Searching crystals of space group P-6m2 for a target elastic constant C11

We have 10 crystals of space group P-6m2 and want one whose elastic constant C11 is 77.72 GPa, give or take 7.00 GPa. We calculate the elastic constant C11 for one candidate after another with MACE-MPA-0+D3(BJ) in MACE.

The table below collects the mean nearest-neighbour distance of each candidate, as earlier calculations give it.

```json
[
  {"candidate": "Lu2GaInO6", "mean nearest-neighbour distance (Å)": 2.0570},
  {"candidate": "In2SeS", "mean nearest-neighbour distance (Å)": 2.5970},
  {"candidate": "WMoTe2Se2", "mean nearest-neighbour distance (Å)": 2.6307},
  {"candidate": "Lu2ScGaO6", "mean nearest-neighbour distance (Å)": 2.0348},
  {"candidate": "K2Hg2SbAs", "mean nearest-neighbour distance (Å)": 3.0082},
  {"candidate": "Al2TeSe", "mean nearest-neighbour distance (Å)": 2.5325},
  {"candidate": "Ga2InCuO4", "mean nearest-neighbour distance (Å)": 1.9848},
  {"candidate": "Lu2GaBiO6", "mean nearest-neighbour distance (Å)": 2.1008},
  {"candidate": "AlInAg2O4", "mean nearest-neighbour distance (Å)": 2.0712},
  {"candidate": "Al2SeS", "mean nearest-neighbour distance (Å)": 2.3811}
]
```

For crystals of space group P-6m2, earlier results tell us something useful: when the mean nearest-neighbour distance is larger, the elastic constant C11 is mostly lower. So we let the mean nearest-neighbour distance steer the search.

The first candidate is WMoTe2Se2, which gives 142.23 GPa. That lands too high. We choose K2Hg2SbAs, which has a larger mean nearest-neighbour distance of 3.0082 Å, and get 75.90 GPa. Here we find it: this is the crystal we are after.